### Search among crystals of space group I4/mmm for a specified longitudinal speed of sound

The aim is to identify which of 13 crystals of space group I4/mmm has a longitudinal speed of sound of 5.76 km/s, within 0.20 km/s. The longitudinal speed of sound is calculated for one candidate at a time with PET-MAD-S 1.6 in UPET. The table below lists the mean nearest-neighbour distance of the candidates, as determined in earlier calculations.

| candidate | mean nearest-neighbour distance (Å) |
|---|---|
| Sc3GaN4 | 2.192 |
| SnPb4Te5 | 3.239 |
| V2In | 2.642 |
| Nb2Mo3 | 2.758 |
| Zr2TaC2N | 2.243 |
| TiNb2CN2 | 2.132 |
| Hf2TaC3 | 2.262 |
| Sc3InN4 | 2.244 |
| TaAs2 | 2.737 |
| Cd2PbF6 | 2.376 |
| Ti2MoCN2 | 2.122 |
| Sc3AlN4 | 2.133 |
| Sc3BN4 | 1.893 |

Earlier results for crystals of space group I4/mmm show that those with a larger mean nearest-neighbour distance mostly have a lower longitudinal speed of sound. This is used to guide the choice of candidates. Starting with Sc3AlN4, a value of 10.13 km/s was obtained. To bring the value down, the search moved to a larger mean nearest-neighbour distance: Nb2Mo3, with 2.758 Å, gave 5.01 km/s. A linear estimate from the last two points places the target near a mean nearest-neighbour distance of 2.666 Å. The closest remaining candidate is V2In, at 2.642 Å, which yielded 5.48 km/s. Being below the target, the result points to a smaller mean nearest-neighbour distance. For Cd2PbF6 (mean nearest-neighbour distance 2.376 Å), the calculation gave 4.36 km/s. The value obtained for Cd2PbF6 runs counter to the rule of thumb, indicating that the mean nearest-neighbour distance is not all that matters. The search is therefore continued. As the last result is too low, Sc3GaN4, with a smaller mean nearest-neighbour distance (2.192 Å), was calculated next and gave 8.93 km/s. A straight line through the last two results put the target at a mean nearest-neighbour distance of about 2.320 Å. Of the remaining candidates, Hf2TaC3 came nearest (2.262 Å) and gave 5.83 km/s. The value falls within the tolerance, so the search was stopped at this crystal.